The question is which of 12 crystals of space group R3 reaches a lattice parameter a of 6.89 Å, within 0.07 Å. Each candidate is calculated in turn, with vdW-DF-cx in SIESTA 5.4.2.

The candidates, with their known mean atomic mass:

```
candidate,mean atomic mass (u)
Ag3SCl,78.2
InCuSn2O6,51.2
Ag3SI,96.5
Co4Si3Ge,49.1
Mg2HfGeSe6,77.4
AlGaIn2O6,42.2
Ga6AsP5,54.0
Ag3SBr,87.1
Al3GaO6,24.7
Sc2I3Br3,88.8
Sc2Br3Cl3,54.5
Li2TiWO6,34.2
```

Earlier results for crystals of space group R3 show a trend. Those with a higher mean atomic mass mostly have a larger lattice parameter a. This guides the choice of candidates.

1. The search starts with InCuSn2O6. Result: 5.50 Å.
2. Below the target. Next candidate: Ag3SI, with a higher mean atomic mass of 96.5 u. Result: 6.91 Å.

This is the crystal we were looking for. No further candidate is needed.